To find a crystal with a surface energy of 0.825 J/m², within 0.020 J/m², among 11 films that contain gallium, we calculate the surface energy of the candidates one by one, with LDA in the unnamed plane-wave code.

For each candidate the mean nearest-neighbour distance is known from earlier calculations, and the values are as follows.

```
candidate,crystal structure,film,mean nearest-neighbour distance (Å)
Al3GaIn2As6(100),C2/m,6.8 Å,2.538
GaAlP2(11-20),P3m1,7.6 Å,2.303
GaInSbAs(11-20),R3m,8.5 Å,2.538
Ga2In3As2P3(010),Imm2,6.1 Å,2.449
GaIn3Te4(100),I-42m,12.3 Å,2.829
Ga5AsP2N2(11-20),R3m,7.2 Å,2.067
Al2Ga2As3P(11-20),R3m,5.9 Å,2.383
AlGaBiAs(11-20),R3m,10.5 Å,2.503
Ga2AsP(11-20),R3m,7.8 Å,2.337
Ga2BiAs(11-20),R3m,10.5 Å,2.494
InGaZnO4(11-20),R3m,6.6 Å,1.912
```

Among films that contain gallium, a larger mean nearest-neighbour distance has mostly gone with a lower surface energy in earlier results. We use this to decide which candidate to try. The search begins with InGaZnO4(11-20), whose surface energy turns out to be 1.286 J/m². The result exceeds the target. Next comes GaAlP2(11-20), with a larger mean nearest-neighbour distance of 2.303 Å, and it gives 0.939 J/m². A straight line through the last two results puts the target at a mean nearest-neighbour distance of about 2.431 Å. Of the remaining candidates, Ga2In3As2P3(010) comes nearest (2.449 Å), and it gives 0.825 J/m². With this crystal the target of 0.825 J/m² is met, and the search ends after three runs.